Crystals of space group Amm2: selection by maximum zone-centre phonon frequency without LO shift

Among 9 crystals of space group Amm2, a crystal is sought whose maximum zone-centre phonon frequency without LO shift is 649.4 cm⁻¹, within 20.0 cm⁻¹. Each candidate is calculated in turn with MACE-MPA-0, using MACE. From earlier calculations, the candidates have the following values of volume per atom.

| candidate | volume per atom (Å³) |
|---|---|
| Pd3PtSi4 | 14.2 |
| Ta2Ag2P3Cl3 | 19.5 |
| Ta5V3N8 | 9.9 |
| Ba2ScTaO6 | 14.6 |
| Ta2Cu2P3Cl3 | 18.3 |
| Ti4V4CN7 | 9.1 |
| Ba3ZrHfSnO9 | 15.0 |
| Au4SiGeSb4 | 24.3 |
| Ta2Au2P3Cl3 | 19.6 |

Earlier results for crystals of space group Amm2 show that those with a larger volume per atom mostly have a lower maximum zone-centre phonon frequency without LO shift. This guides the choice of candidates.

For the first candidate, Ta2Au2P3Cl3, the maximum zone-centre phonon frequency without LO shift is found to be 337.5 cm⁻¹. The value lies below the target. The next candidate has a smaller volume per atom: Ta5V3N8, at 9.9 Å³, which gives 672.1 cm⁻¹. This is too high, so a crystal with a larger volume per atom is taken next: Pd3PtSi4, whose volume per atom is 14.2 Å³. It gives 342.2 cm⁻¹. Status: no match. Wanted volume per atom: between 9.9 Å³ and 14.2 Å³, as inferred from the results so far and the search rule. Untried candidates in that range: none. Closest result: Ta5V3N8, 672.1 cm⁻¹.